In this example we search for a value of the strain along [0001] under uniaxial stress. At that value, the uniaxial stress of Sn3Te2S (P-3m1) should be -0.42 GPa, give or take 0.09 GPa. We use PBEsol in the unnamed code for every run. Keep in mind that only a few settings are available. They are -2, -1, +1 and +2 %.

First we try -2 %. We obtain -0.89 GPa.

The current value is too low. Here the physics helps, since more stretching needs more tensile stress. The next setting is therefore -1 %. It gives -0.45 GPa. That is what we wanted. The target of -0.42 GPa is reached within the tolerance, and the search ends after two runs.